Target: effective electron mass of 0.60 mₑ, tolerance 0.01 mₑ. Candidates: 9 crystals of space group Cm. Method: optB88-vdW. Program: CP2K 2026.2. Calculations are made one candidate at a time. Atomic positions and cell parameters were taken from a preceding r2SCAN relaxation. Values of minimum direct gap for all candidates are available from earlier calculations and are given in the table.

```
candidate    minimum direct gap (eV)
Zn2Cd3Se2S3                     0.94
ScGaIn4N6                       0.90
YGaIn4N6                        0.65
Al5GaAs6                        1.51
GaIn4BN6                        0.61
Cd2Bi2S4IBr                     1.80
AlGaIn4N6                       0.65
Al5GaSb6                        0.90
K2TaNbO6                        2.41
```

The choice is guided by earlier results for crystals of space group Cm: in these, the effective electron mass is mostly larger where the minimum direct gap is larger.

For YGaIn4N6, the first crystal calculated, the effective electron mass comes out as 0.10 mₑ. Since the value falls short of the target, the search moves to a larger minimum direct gap. K2TaNbO6, at 2.41 eV, gives 0.60 mₑ. The search is complete: the crystal sought has been identified after two runs.